# A target mean nearest-neighbour distance among crystals that contain calcium

Which of 9 crystals that contain calcium has a mean nearest-neighbour distance of 2.083 Å, within 0.009 Å, is determined by calculating the mean nearest-neighbour distance for one candidate at a time with PBE in VASP 6.6.1.

The mean atomic mass is already known for each candidate and is listed below.

| candidate | mean atomic mass (u) |
|---|---|
| CsCaYTe3 (Cmcm) | 107.45 |
| CaZr2PbO6 (Pmm2) | 52.57 |
| Ca4Al6SO12 (I-43m) | 23.75 |
| CaHfO2F2 (R3m) | 48.09 |
| Ca2HfRuO6 (C2/m) | 45.57 |
| CaSc2ZrO6 (R32) | 31.72 |
| Ca2InAuO4 (P4/mmm) | 56.99 |
| CaIrSO2 (P4/mmm) | 59.27 |
| CaFeSO (Pmmm) | 36.00 |

For crystals that contain calcium, earlier results indicate that the mean nearest-neighbour distance is mostly larger where the mean atomic mass is higher. Candidates are chosen accordingly.

The search starts with Ca2InAuO4, which gives 2.267 Å. With the result too high, Ca2HfRuO6 is calculated next, as its mean atomic mass of 45.57 u is lower. The value obtained is 2.081 Å. This crystal is therefore the one sought, and the search ends after two runs.